## A crystal with a target band gap among crystals that contain nitrogen

The question is which of 17 crystals that contain nitrogen has a band gap of 1.384 eV, within 0.200 eV. The band gap is calculated with HSE06 in VASP 6.6.1, one candidate at a time. These values rest on structures relaxed with PBEsol. Below is the mean atomic mass of each candidate, which is already known.

\begin{tabular}{lr}
\hline
candidate & mean atomic mass (u) \\
\hline
Hf2GeN4 (P2\_1/m) & 69.4 \\
In3P2N (I-4m2) & 70.1 \\
Mn3GaN (Pm-3m) & 49.7 \\
Ga5InAs5N (P3m1) & 71.0 \\
YSc2In3N6 (C2/m) & 50.6 \\
Y7GaN8 (P-6m2) & 50.3 \\
WN (WC type) & 98.9 \\
ScAl2B3N6 (P31m) & 17.9 \\
Si4GeSnN8 (Pm) & 29.7 \\
YIn4B3N8 (P3m1) & 43.3 \\
Sn3N4 (Fd-3m) & 58.9 \\
MnCrN2F2 (Cmmm) & 28.8 \\
Ge2SiN4 (R3m) & 32.8 \\
LiPN2 (I-42d) & 16.5 \\
Ga8AsN7 (P3m1) & 45.7 \\
Y2ScInN4 (C2/m) & 49.2 \\
YAlGaN3 (P3m1) & 37.9 \\
\hline
\end{tabular}

Earlier results for crystals that contain nitrogen show that those with a higher mean atomic mass mostly have a smaller band gap. I used this to choose the candidates.

1. The first candidate is Ga8AsN7, with a band gap of 1.614 eV.
2. Since the value is too high, the next choice is Y2ScInN4, whose mean atomic mass is higher at 49.2 u. The result is 1.986 eV.
3. Against the rule of thumb, Y2ScInN4 moved the value away from the target. The mean atomic mass evidently does not decide alone. I continued from there. Since the value is too high, the next choice is YSc2In3N6, whose mean atomic mass is higher at 50.6 u. The result is 1.251 eV.

This crystal is the one being sought, so the search ends after three runs.